## Screening crystals that contain cadmium by band gap: a guide for beginners

In this example we have 13 crystals that contain cadmium and want to find one whose band gap is 1.8 eV, within 0.1 eV. The band gap is calculated for one candidate at a time, using r2SCAN in VASP 6.6.1. The following table lists the candidates together with their mean atomic mass, which is already known.

| candidate | mean atomic mass (u) |
|---|---|
| CdHg2Se3 (Cmc2_1) | 125.1 |
| ZnCd2Te2Se (I-4m2) | 104.1 |
| CdSiSbN (P3m1) | 69.1 |
| MgCd2TeS2 (Cc) | 73.5 |
| CdHg2SnTe4 (Pmmm) | 142.8 |
| ZnAl4CdSe8 (C2) | 65.5 |
| GaCd2AuO4 (Aem2) | 69.4 |
| Mg4ZnCdO6 (P-3m1) | 30.9 |
| LaY2Cd3 (P-3m1) | 109.0 |
| CdCO3 (Pnma) | 34.5 |
| MgZn5Cd2O8 (Pm) | 44.0 |
| MgCd2Se2S (P2_1) | 73.2 |
| MgZnCd4S6 (P3m1) | 61.0 |

We can let earlier results guide the search. Among crystals that contain cadmium, those with a higher mean atomic mass have mostly shown a smaller band gap. The first candidate is CdHg2SnTe4, and the calculation gives a band gap of 0.0 eV. That falls short of the target, so we move to a lower mean atomic mass and calculate ZnCd2Te2Se (104.1 u). The result is 1.1 eV. A linear estimate from the last two results gives a mean atomic mass of about 79.5 u. The closest remaining candidate is MgCd2TeS2, at 73.5 u. The result is 1.8 eV. This crystal therefore meets the target of 1.8 eV within the tolerance, and the search stops after three runs.